## Density of states near the Fermi level of Cr2WB3 (Amm2) as a function of biaxial strain in the (001) plane

The biaxial strain in the (001) plane is sought at which the density of states near the Fermi level of Cr2WB3 (Amm2) comes to 0.647 states/eV per atom, to within 0.005 states/eV per atom. Runs use PBEsol with VASP 6.6.1. The answer is limited to the computed settings, which are -2, -1, 0, +1 and +2 %.

The first run, at 0 %, gives 0.633 states/eV per atom. The value is below the target. With one point the direction is unknown, so the next run is at +1 %, giving 0.656 states/eV per atom. Neither 0 % nor +1 %, two neighbouring settings, gives a result within the tolerance, although the target of 0.647 states/eV per atom lies between them. Setting +1 % is closer, with 0.656 states/eV per atom. The target would be reached at about +0.6 % on a straight line between the two.